Suppose we need a crystal with a density of 2.17 g/cm³, within 0.10 g/cm³, and we have 11 crystals of space group P-6m2 to choose from. The density is calculated with PBE in VASP 6.6.1, one candidate at a time. The table below gives the mean atomic mass of each candidate, a value we already know before the search begins.

```json
[
  {"candidate": "Al3Rh2", "mean atomic mass (u)": 57},
  {"candidate": "MgCd3Se3", "mean atomic mass (u)": 85},
  {"candidate": "HfB3N", "mean atomic mass (u)": 45},
  {"candidate": "Ba3B2", "mean atomic mass (u)": 87},
  {"candidate": "ZnCd4S", "mean atomic mass (u)": 91},
  {"candidate": "Si5N", "mean atomic mass (u)": 26},
  {"candidate": "Li3ZrN2", "mean atomic mass (u)": 23},
  {"candidate": "LiSi2B3", "mean atomic mass (u)": 16},
  {"candidate": "Ti5Si", "mean atomic mass (u)": 45},
  {"candidate": "TiCl2F", "mean atomic mass (u)": 34},
  {"candidate": "Sc5Al", "mean atomic mass (u)": 42}
]
```

To choose among the candidates, we rely on earlier results for crystals of space group P-6m2. In those, a higher mean atomic mass has mostly been accompanied by a higher density.

1. To get started, we calculate Al3Rh2 and obtain 6.09 g/cm³.
2. To bring the value down toward the target, we pick a crystal with a lower mean atomic mass, namely LiSi2B3 with 16 u. It yields 2.13 g/cm³.

This crystal therefore meets the target of 2.17 g/cm³ within the tolerance, and the search stops after two runs.